Finding the biaxial strain in its plane that gives BiSbS3 (single layer) a chosen mean nearest-neighbour distance

Using Quantum ESPRESSO 7.5 with PBE, runs at several values of the biaxial strain in its plane are made until the mean nearest-neighbour distance of BiSbS3 (single layer) is within 0.003 Å of 2.814 Å. Runs are available only at the following settings: 0, +1.5, +3 and +6 %.

The search starts at 0 %, which gives 2.758 Å. So far the result is too low. It is known that stretching a crystal usually moves its atoms apart, which points the search toward +3 %. That run gives 2.785 Å. A linear estimate from the last two runs points to about +6.2 %. The run is made at +6 %, the nearest available setting, and yields 2.813 Å. That falls within the tolerance, which completes the search in three runs.

The table below lists all of these runs in the order in which they were made.

```
strain (%)  mean nearest-neighbour distance (Å)
0                                         2.758
3                                         2.785
6                                         2.813
```